## A search among crystals that contain chlorine for a chosen minimum direct gap

The task is to identify, from 9 crystals that contain chlorine, a crystal whose minimum direct gap equals 3.761 eV within 0.100 eV. I proceed candidate by candidate, calculating the minimum direct gap with HSE06@PBE in GPAW. The geometries come from an earlier relaxation with PBE+D3(BJ).

The candidates and their known mean atomic masses are as follows.

| candidate | mean atomic mass (u) |
|---|---|
| LuTlAsCl (R3m) | 122.43 |
| Re3Se4Cl (P-1) | 113.75 |
| SbCl3 (R-3) | 57.03 |
| SbI3Cl8 (P-1) | 65.51 |
| CdCl2 (fluorite) | 61.10 |
| Au2BrCl (I4_1md) | 127.32 |
| MgCl2 (R-3m) | 31.74 |
| HgICl (P-4m2) | 120.98 |
| BiSbI3Cl3 (P3) | 102.22 |

My choice is guided by earlier results for crystals that contain chlorine, in which those with a higher mean atomic mass mostly show a smaller minimum direct gap.

I began with HgICl, for which the minimum direct gap comes out as 1.669 eV.

This is too low, so I turned to a crystal with a lower mean atomic mass: SbI3Cl8, whose mean atomic mass is 65.51 u. It gives 1.874 eV.

As the value is too low, I went on to SbCl3, whose mean atomic mass of 57.03 u is lower. The calculation gives 4.368 eV.

A linear estimate from the last two results places the target near a mean atomic mass of 59.09 u. The closest remaining candidate is CdCl2 (61.10 u), which gives 3.754 eV.

That matches the target of 3.761 eV, and the search among the crystals is complete.